Target: a mean nearest-neighbour distance of 2.520 Å (tolerance 0.001 Å) for Zn5Te3Se2 (R3m), adjusted through the biaxial strain in the (0001) plane. Method: PBEsol, SIESTA 5.4.2. Within this data set, the setting takes the values -3.6, -2.4, -1.2 and 0 % only.

A first run was made at 0 %. It gives 2.548 Å. The result is too high. The side of the next step is fixed by the fact that stretching a crystal usually moves its atoms apart, and the run at -1.2 % gave 2.539 Å.

From a straight line through the previous two runs, the target is expected at about -3.7 %. The next run was therefore made at -3.6 % and gives 2.520 Å. -3.6 % yields 2.520 Å and thus satisfies the target of 2.520 Å. The search comprised three runs.